At which share of O replaced by H does the lattice parameter a of TiO2 (I4_1/amd) reach 3.7810 Å, within 0.0020 Å? We answer this with r2SCAN calculations in the unnamed code. Calculations are available only at 0, 2.78, 5 and 12.5 %.

At 12.5 %, the result is 3.7949 Å. The first run, at an extreme setting, gave a value too high, so only settings on one side remain. 2.78 % is next and gives 3.7866 Å. The direction is right, the step too small. At 0 %, further on, the result is 3.7779 Å. The search ends without a match. The target of 3.7810 Å falls between the results for 0 % and 2.78 %, adjacent settings, yet neither is within tolerance. The nearest is 0 % (3.7779 Å). Interpolating linearly, the target would be reached at about 1.0 %.